Goal: an effective hole mass of 2.2 mₑ, within 0.1 mₑ, among 8 crystals of space group P1. The effective hole mass comes from PBEsol calculations in SIESTA 5.4.2, one candidate at a time. The structures used here come from earlier relaxations with r2SCAN.

Earlier calculations provide the band gap for all candidates, listed here.

| candidate | band gap (eV) |
|---|---|
| Li4Al3GaO8 | 4.480 |
| Mg4Ga2Ag2Se3S5 | 1.887 |
| Zn2Si2SbAsP2 | 0.816 |
| Zn2Ge2SbAsP2 | 0.500 |
| Zn3Cd3Te4SeS | 0.362 |
| Sc3Al2InN6 | 1.334 |
| Cs4Te3Se3 | 0.689 |
| Li4AlGa3O8 | 3.683 |

For crystals of space group P1, those whose band gap is larger have mostly had an effective hole mass that is larger as well, according to earlier results. That guides which candidate comes next.

First candidate: Sc3Al2InN6, with an effective hole mass of 0.6 mₑ. The result is below the target. I turn to a crystal with a larger band gap, Li4AlGa3O8 (3.683 eV), which gives 1.2 mₑ. Too low, so I pick Li4Al3GaO8, whose band gap is larger at 4.480 eV. Its result is 3.3 mₑ. Summary after three runs: the search found no crystal. With 2.2 mₑ as the target, the search rule and the results in hand place the wanted band gap between 3.683 eV and 4.480 eV, and no remaining candidate has a value there. The closest result was 1.2 mₑ, for Li4AlGa3O8.